To identify the biaxial strain in the (110) plane giving a mean nearest-neighbour distance of 2.6104 Å (tolerance 0.0010 Å) for In2AsP (P-4m2), we performed PBE calculations in GPAW 26.7.0 at several settings. Runs are available at -1, 0, +1 and +2 % and at no other settings.

At +1 %, the calculated value is 2.6178 Å. The current value is too high. As stretching a crystal usually moves its atoms apart, the appropriate next setting is 0 %, and this yields 2.6098 Å. This meets the target within the tolerance, and the search is therefore complete.